Maximum zone-centre phonon frequency without LO shift of crystals of the Cu3Au type and selection of a candidate

The aim is to identify which of 12 crystals of the Cu3Au type has a maximum zone-centre phonon frequency without LO shift of 280.1 cm⁻¹, within 9.0 cm⁻¹. The maximum zone-centre phonon frequency without LO shift is calculated for one candidate at a time with PET-OMAD-S in UPET.

Known values of the mean atomic mass for all candidates are given in the following table.

| candidate | mean atomic mass (u) |
|---|---|
| Cu3Sn | 77.3 |
| ZrRh3 | 100.0 |
| LuAl3 | 64.0 |
| HgSb3 | 141.5 |
| LaTl3 | 188.0 |
| La3Sn | 133.9 |
| VRh3 | 89.9 |
| VZn3 | 61.8 |
| Al3Cu | 36.1 |
| NiCu3 | 62.3 |
| Al3Ag | 47.2 |
| Al3Rh | 46.0 |

For crystals of the Cu3Au type, earlier results indicate that the maximum zone-centre phonon frequency without LO shift is mostly lower where the mean atomic mass is higher. The candidates are chosen on this basis.

1. Starting with VRh3, a value of 234.9 cm⁻¹ was obtained.
2. As the last result is too low, LuAl3, with a lower mean atomic mass (64.0 u), was calculated next and gave 255.8 cm⁻¹.
3. To bring the value up, the next pick had a lower mean atomic mass. It was Al3Rh, whose mean atomic mass was 46.0 u, and the result was 376.8 cm⁻¹.
4. A linear estimate from the last two points places the target near a mean atomic mass of 60.4 u. The closest remaining candidate is VZn3, at 61.8 u, which yielded 275.9 cm⁻¹.

This crystal reproduces 280.1 cm⁻¹ within the tolerance and is therefore the one that was looked for.